**Setting the density of NbW3S8 (Cm) by variation of strain along [010] under uniaxial stress**

The question addressed was at what strain along [010] under uniaxial stress the density of NbW3S8 (Cm) would be 6.983 g/cm³, with a tolerance of 0.007 g/cm³. It was answered by a series of r2SCAN+D3(BJ) calculations in VASP. Only the settings -3, -2, -1 and 0 % were accessible to the calculations.

A first calculation was carried out at 0 % and gave 6.896 g/cm³. The current value was too low, and because stretching a crystal usually lowers its density, the search turned to the side this implied. At -2 % the result was 6.985 g/cm³. This met the target of 6.983 g/cm³ within the tolerance, and no further runs were made.